This section describes a search among 9 crystals that contain selenium for a band gap of 3.3 eV, within a tolerance of 0.1 eV. Each candidate was calculated in turn with HSE06 as implemented in VASP 6.6.1. The geometries entering these calculations come from a prior relaxation with PBEsol.

For all candidates, the mean atomic mass is already known. The values are given in the following table.

```
candidate   structure  mean atomic mass (u)
ZnCu2GeSe4      I-42m                  72.6
Zn10TeSe8S         Cm                  72.3
CaZrSeO2       P4/mmm                  48.5
La2PSe         P4/mmm                  96.9
Ta4Te5Se           Pm                 144.1
Zr3HfSe8           P1                  90.3
ZrSe        NiAs type                  85.1
GaAgSe2            Cm                  83.9
Cd5Te2Se2S        R3m                 100.7
```

For crystals that contain selenium, earlier results indicate that the band gap is mostly smaller where the mean atomic mass is higher. The choice of candidates follows this trend. The first candidate is ZnCu2GeSe4, whose band gap comes out as 0.8 eV. The value lies below the target. A crystal with a lower mean atomic mass is therefore next: CaZrSeO2, whose mean atomic mass is 48.5 u. It gives 3.3 eV. This crystal satisfies the target of 3.3 eV, which ends the search.